**The density of states near the Fermi level we want: a search through crystals that contain nickel**

The question is which of 13 crystals that contain nickel has a density of states near the Fermi level of 0.488 states/eV per atom, within 0.030 states/eV per atom. I calculate the density of states near the Fermi level with TPSS in VASP, one candidate at a time. I start from the known mean atomic mass of the candidates, listed here.

```
candidate   structure  mean atomic mass (u)
NiSb        rock salt                  90.2
AlNi        CsCl type                  42.8
NiS         NiAs type                  45.4
NiPd5Ge3         Amm2                  89.9
NbCoNiIr         Pmmm                 100.7
NiRu5           P-6m2                  94.0
TiNi3      Cu3Au type                  56.0
MnNi2Sn       Heusler                  72.8
CoNiIrMo         Pmmm                 101.4
Ni3S2             R32                  48.0
NiIr7            C2/m                 175.5
MnGaNi2        I4/mmm                  60.5
Ni2SeS           R-3m                  57.1
```

Among crystals that contain nickel, a higher mean atomic mass mostly goes with a higher density of states near the Fermi level, according to earlier results. That guides which candidate I try.

For NiRu5, the first candidate, the density of states near the Fermi level comes out at 0.966 states/eV per atom.

That is too high, so I take a crystal with a lower mean atomic mass next: AlNi, whose mean atomic mass is 42.8 u. It gives 0.412 states/eV per atom.

A straight line through the last two results puts the target at a mean atomic mass of about 49.8 u. Of the crystals left, Ni3S2 comes nearest (48.0 u), and it gives 0.413 states/eV per atom.

The value is too low. Next is Ni2SeS, with a higher mean atomic mass of 57.1 u, and it gives 0.646 states/eV per atom.

From the last two results, a straight line gives about 50.9 u for the mean atomic mass. I take TiNi3 (56.0 u), the nearest candidate left, and get 0.499 states/eV per atom.

It falls within the tolerance, so this crystal is the one, found after five runs.